## Finding the biaxial strain in the (001) plane at which Co2NiSn2S2 (C2/m) reaches a target density of states near the Fermi level

For Co2NiSn2S2 (C2/m), which biaxial strain in the (001) plane brings the density of states near the Fermi level to 0.59 states/eV per atom? We accept a result within 0.01 states/eV per atom. Calculations are done with PBE, using GPAW. The available settings are -2.25, -1.5, -0.75 and 0 %. No other values can be run.

Starting at 0 % gives 0.55 states/eV per atom.

As the first run was made at an end of the range and fell short, there is just one direction left to explore. Trying -1.5 % gives 0.65 states/eV per atom.

The last two runs define a straight line. It meets the target at roughly -0.60 %. At -0.75 %, the nearest setting, we get 0.59 states/eV per atom.

This meets the target of 0.59 states/eV per atom. The search took three runs.